At what biaxial strain in the (001) plane does the density of AlHO2 (Pmn2_1) come to 3.615 g/cm³? A result within 0.010 g/cm³ is accepted, and each run is made with PBEsol in GPAW. It is assumed that runs are possible at -1.5, 0, +1.5 and +3 % and at no other settings.

A first run is made at 0 %, and a value of 3.525 g/cm³ is obtained. It is known that stretching a crystal usually lowers its density. With the current value too low, the setting is therefore moved to −1.5 %, and 3.609 g/cm³ is obtained. This is within the tolerance, and the search is ended.